**Finding the pressure at which W2MoS9 (Cmmm) reaches a chosen lattice parameter b**

In this exercise we ask at which pressure the lattice parameter b of W2MoS9 (Cmmm) reaches 15.70 Å, within 0.02 Å. We answer the question with PBE calculations in VASP 6.6.1. You are limited to the settings 0, 1.5, 3 and 4.5 GPa, and no runs can be made at values in between.

At 0 GPa, where we start, the calculation gives 15.78 Å.

Since the value is too high and pressure usually shortens the lattice parameters, there is no need to test settings on the other side. The next run, at 3 GPa, produces 15.55 Å.

A linear estimate from the last two runs puts the target at roughly 1.0 GPa. The nearest setting available is 1.5 GPa, which gives 15.66 Å.

The search ends without a match. The neighbouring settings 0 GPa and 1.5 GPa give results on either side of the target of 15.70 Å, but neither falls within the tolerance. The closer of the two is 1.5 GPa, with 15.66 Å, and a straight line between the two results would reach the target at about 1.0 GPa.